The aim is to find the pressure at which the density of Na (diamond) reaches 0.73 g/cm³, within 0.02 g/cm³. Calculations with PBEsol in the unnamed plane-wave code are used to answer this. The choice is limited to 0, 0.3, 0.7, 1.5, 3, 5, 7.5 and 10 GPa, because runs were possible only at these settings.

Starting at 10 GPa gives a value of 1.62 g/cm³. Up to this point the value was too high. It is known that pressure raises the density, so the search moved to 1.5 GPa and obtained 0.98 g/cm³. A straight line through the last two runs reaches the target at about -1.82 GPa. The nearest available setting is 0 GPa, which gives 0.73 g/cm³. The difference from the target is within the tolerance, and the search was complete after three runs.